The question is at which strain along [0001] under uniaxial stress the volume per atom of YbPt5 (P6/mmm) comes to 17.59 Å³, within 0.01 Å³. It is settled by PBEsol calculations run in VASP 6.6.1. The settings open to us are limited to 0, +0.8, +1.6 and +2.4 %.

A first calculation at 0 % yields 17.57 Å³.

Stretching a crystal usually gives it more volume. With the current value too low, that points to +0.8 %, which gives 17.62 Å³.

No available setting gives 17.59 Å³ within the tolerance. Between the neighbours 0 % and +0.8 % it would be reached at about +0.32 %, judging by a straight line through their results. Closest run: 0 %, 17.57 Å³.